This entry records a search for the thickness of a film with (110) faces at which Mg3ZnO4 (P4/mmm) has an electron affinity of 2.57 eV, to within 0.01 eV. All runs use PBEsol in VASP 6.6.1. Only the settings 4.2, 6.3, 8.5 and 10.6 Å were available for the calculations.

A first calculation was made at 8.5 Å. It gave 2.41 eV. The value falls short of the target, and one run alone does not indicate the direction. A second run at 4.2 Å gave 2.57 eV. The target is thus met within the tolerance, and the search concludes.